## Finding the pressure that gives K2AgSbCl6 (Fm-3m) a chosen density

Here the density of K2AgSbCl6 (Fm-3m) should come out at 3.094 g/cm³, within 0.020 g/cm³. The unknown is the pressure. We search for it with PBEsol runs in GPAW. Bear in mind that the runs are limited to 0, 1, 2 and 4 GPa.

At 4 GPa, the starting point, the value is 3.327 g/cm³. The current value is too high. It is known that pressure raises the density. This points towards 2 GPa, which gives 3.186 g/cm³.

Fit a straight line to the last two points. It meets the target at about 0.7 GPa. So the next run is at 1 GPa, the nearest setting, and gives 3.106 g/cm³. The result falls within the tolerance. No further runs are needed.